Finding the pressure that gives Si (diamond) a wanted band gap

The aim is to find the pressure at which Si (diamond) has a band gap of 0.583 eV, to within 0.005 eV. Runs are made with PBE in ABINIT. Possible runs are restricted to the settings 0, 1.5, 3, 4.5 and 6 GPa.

A first calculation at 0 GPa gives 0.608 eV. First run: extreme setting, value too high. Only the settings on one side remain, so 1.5 GPa comes next. Result: 0.584 eV. That is close enough to the target 0.583 eV, and the search ends after two runs.